This search looks for the biaxial strain in the (0001) plane at which the maximum atomic spin moment of FeCoNi2 (R-3m) comes to 2.422 μB, within 0.006 μB, using PBEsol in Quantum ESPRESSO 7.5. The available runs cover -1.5, -1, -0.5 and 0 % and no other settings.

A first run at 0 % returns 2.459 μB. An extreme setting gives the first value, and that value is too high. The search therefore continues on the one remaining side with -0.5 %, which returns 2.424 μB. This lies within the tolerance of the target, so the search ends here.